Mean nearest-neighbour distance of Mg2Cd6Se5S3 (Cm) against biaxial strain in the (001) plane, aiming for a target value

The question is at what biaxial strain in the (001) plane the mean nearest-neighbour distance of Mg2Cd6Se5S3 (Cm) reaches 2.5456 Å, to within 0.0010 Å. It is answered by calculations with r2SCAN in VASP. Only -2, -1, 0, +1 and +2 % are on offer as run settings.

The first run, at 0 %, gives 2.5556 Å. -2 % was chosen next because stretching a crystal usually moves its atoms apart and the last value was too high. It comes out at 2.5414 Å. On a straight line through the last two results, the target would lie at about -1.4 %. The nearest setting to hand is -1 %. It gives 2.5485 Å. No setting hits the target. -2 % and -1 % are neighbours and 2.5456 Å lies between their results, but neither is within the tolerance. Closest is -1 % at 2.5485 Å. A straight line between the two reaches 2.5456 Å at about -1.4 %.